The task: find the shear strain between [110] and [001] at which Al8Co3Ni4Rh (P4/mmm) has a mean nearest-neighbour distance of 2.420 Å, give or take 0.001 Å. Each trial is an LDA calculation run in the unnamed plane-wave code. For this exercise, a calculation can be done at 0, +0.75, +1.5 and +2.25 %, but not in between or beyond these values.

We start at 0 %. The result is 2.446 Å.

We began at one end of the range and got a value above the target. The search can only continue in one direction now. Trying +0.75 % gives 2.438 Å.

Using a linear estimate through the last two points gives about +2.44 %. The nearest setting is +2.25 %, and there the value is 2.421 Å.

This meets the target of 2.420 Å within the tolerance, which took three runs in all.

For reference, here are all the runs from this exercise, in the order they were carried out.

| strain (%) | mean nearest-neighbour distance (Å) |
|---|---|
| 0 | 2.446 |
| 0.75 | 2.438 |
| 2.25 | 2.421 |